Finding the thickness of a hydrogen-capped film with (010) faces that gives Ge2SnC3 (Imm2) the right band gap

The question is which thickness of a hydrogen-capped film with (010) faces gives Ge2SnC3 (Imm2) a band gap of 1.86 eV, within a tolerance of 0.02 eV. Each step is a calculation with r2SCAN, carried out in the unnamed plane-wave code. Because runs can only be performed at 5, 10, 15 and 20 Å, the question comes down to choosing among these settings.

To begin with, a run at 5 Å gives 2.90 eV. The search began at the edge of the range, where the result turned out too high. That narrowed the options to settings on one side only, and the following run, with 15 Å, gives 1.86 eV. This is within the tolerance of the target value, so no further runs are needed.